### Finding a crystal with a chosen density among crystals of space group I4/mmm

The question in this section is which of 9 crystals of space group I4/mmm has a density of 8.298 g/cm³, to within 0.100 g/cm³. The density was calculated one candidate at a time with r2SCAN in the unnamed plane-wave code.

The mean atomic mass was already available for all the candidates and is listed below.

| candidate | mean atomic mass (u) |
|---|---|
| Nb7V | 88 |
| Al2TlAgF8 | 43 |
| Sc2FeGe2Sn4 | 85 |
| Ba3In2O5F2 | 63 |
| Sr2Fe2Se2OF2 | 55 |
| Ba3Y2O6 | 62 |
| Pt2Mo | 162 |
| La2Sb | 133 |
| InNiSn | 97 |

Earlier results for crystals of space group I4/mmm show that those with a higher mean atomic mass mostly have a higher density, and this was used to guide the choice of candidates.

I began with Pt2Mo, which gives 17.388 g/cm³.

Since the result is too high, I moved to Ba3In2O5F2, whose mean atomic mass is lower at 63 u, and this gives 6.293 g/cm³.

Based on a straight line through the last two results, the mean atomic mass needed is about 81 u. The closest remaining candidate is Sc2FeGe2Sn4 (85 u), giving 6.654 g/cm³.

Since the result is too low, I moved to Nb7V, whose mean atomic mass is higher at 88 u, and this gives 8.339 g/cm³.

This is close enough to 8.298 g/cm³ to meet the tolerance, so this crystal is the one that was wanted.